### Tuning the Young's modulus of WSi2 (I4/mmm) through the share of Si replaced by Ge

This part of the report searches for the share of Si replaced by Ge that gives WSi2 (I4/mmm) a Young's modulus of 336 GPa, within 3 GPa, based on calculations with PET-OMAD-S in UPET. Only the settings 0, 25, 50, 75 and 100 % were available for the runs.

A first run was made at 75 % and gave 349 GPa. This is too high, and one run alone does not show which way to go, so a second run was made at 50 %, which gives 366 GPa. Drawing a straight line through the last two results, the target would be reached at about 94 %. The closest setting available is 100 %, and it gives 334 GPa. As this falls within the allowed deviation from 336 GPa, the search stopped here, having taken three runs in total.